## Search among crystals that contain sulfur for a crystal with a specified minimum direct gap

From 8 crystals that contain sulfur, a crystal with a minimum direct gap of 5.46 eV, within 0.08 eV, was sought. Each candidate was calculated individually with QSGW in VASP 6.6.1. These calculations were performed on structures previously relaxed with r2SCAN. For all candidates, the mean atomic mass had been determined previously. The values are listed below.

| candidate | mean atomic mass (u) |
|---|---|
| LiInS2 (I-42d) | 46.5 |
| LiGaSeS (I2_12_12_1) | 46.9 |
| LiGaS2 (I-42d) | 35.2 |
| LiYS2 (I-42d) | 40.0 |
| CaCu2SiSeS3 (Cm) | 46.3 |
| Ca2SeS (P-4m2) | 47.8 |
| LiAlS2 (I-42d) | 24.5 |
| CdS (zinc blende) | 72.2 |

Earlier results for crystals that contain sulfur showed that those with a higher mean atomic mass mostly had a smaller minimum direct gap. This guided the choice of candidates.

A first calculation for LiGaSeS yielded a minimum direct gap of 4.73 eV. The value was below the target. A crystal with a lower mean atomic mass, LiYS2 at 40.0 u, was calculated next and yielded 5.46 eV. This crystal met the requirement, and the search ended after two runs.